## Search over share of N replaced by C for a target density in NbN (NiAs type)

The aim is to find the share of N replaced by C at which the density of NbN (NiAs type) reaches 7.75 g/cm³, within 0.03 g/cm³. This is determined by calculations with PBE in VASP. Of all conceivable settings, runs are possible only at 0, 12.5, 50, 87.5 and 100 %.

At 87.5 %, the first calculation yielded 7.82 g/cm³. A value above the target was obtained, and one run alone gives no direction, so 50 % was tried next, with the result 8.03 g/cm³. The last step went the wrong way, so the next run was placed on the other side, at 100 %. It gave 7.75 g/cm³. With 7.75 g/cm³ at 100 %, the target is met, and the search ends after three runs.